Goal of this workflow: among 12 films with (100) faces, find one whose electron affinity is within 0.1 eV of 2.6 eV. The candidates are calculated one at a time in VASP 6.6.1 at the SCAN level. The structures used here were relaxed beforehand with PBEsol. Here is the band gap for each candidate, as found in earlier calculations.

| candidate | crystal structure | film | band gap (eV) |
|---|---|---|---|
| ZrGeO4(100) | Cmmm | 13.1 Å | 1.6 |
| Ga3AsP2(100) | I-4m2 | 3.9 Å | 1.9 |
| LiAlBr4(100) | Cmmm | 16.8 Å | 1.2 |
| SiO2(100) | P4_12_12 | 5.0 Å | 6.4 |
| NbNO(100) | I4_1md | 7.8 Å | 1.8 |
| Si2GeN4(100) | P2_1/m | 13.5 Å | 1.4 |
| HfO2(100) | Pca2_1 | 10.4 Å | 4.6 |
| Zr3Se2O4(100) | – | 8 Å, Se at the surface | 2.2 |
| Al2Ga2InP5(100) | Imm2 | 5.9 Å | 0.4 |
| LiBeAs(100) | P4/nmm | 7.5 Å | 1.6 |
| Si5Ge(100) | Imm2 | 7.8 Å, H-capped | 1.4 |
| RbNaLi2O2(100) | Pmn2_1 | 5.2 Å | 1.7 |

For films with (100) faces, earlier calculations suggest that as band gap rises, electron affinity tends to fall. The choice of the next candidate follows this trend.

For Si2GeN4(100), the first candidate, we get 5.7 eV.

Above target. Going to a larger band gap, we calculate HfO2(100) (4.6 eV) and get 3.0 eV.

We need to come down, so we try SiO2(100), whose band gap of 6.4 eV is larger. The calculation gives 2.6 eV.

The result lies within the tolerance, which makes this crystal the answer.